Problem: find the biaxial strain in its plane for which the calculated band gap of ScSbTe2Se (single layer) lies within 0.020 eV of 0.824 eV. Method: PBEsol, in GPAW. Only the following settings are available for runs: -2.4, -1.2, 0, +1.2 and +2.4 %.

A first calculation at +1.2 % yields 0.721 eV. We are below the target and do not yet know in which direction the value rises, so a second run is made at -1.2 %. It yields 0.854 eV. The target lies between the results at -1.2 % and +1.2 %, so we try 0 %, which lies between them. It gives 0.778 eV. Between -1.2 % and 0 %, which are adjacent settings, the result crosses the target of 0.824 eV. Neither of them is within the tolerance, however. Of the two, -1.2 % comes closest with 0.854 eV. Drawing a straight line between the two results, we would expect the target at about -0.7 %.